Our question concerns BN (P6_3/mmc): what biaxial strain in the (0001) plane brings its minimum direct gap to 4.26 eV, give or take 0.02 eV? To find out, we run r2SCAN+rVV10 calculations in VASP. The calculations in this exercise can only be run at the following settings: -4.5, -3, -1.5 and 0 %.

At -4.5 %, where we start, the calculation gives 4.53 eV. Since the first run already sat at an end of the range and came out too high, the search can only move the other way. -1.5 % gives 4.27 eV. This is close enough to 4.26 eV, so the answer is -1.5 %, where we obtain 4.27 eV. The search took two runs.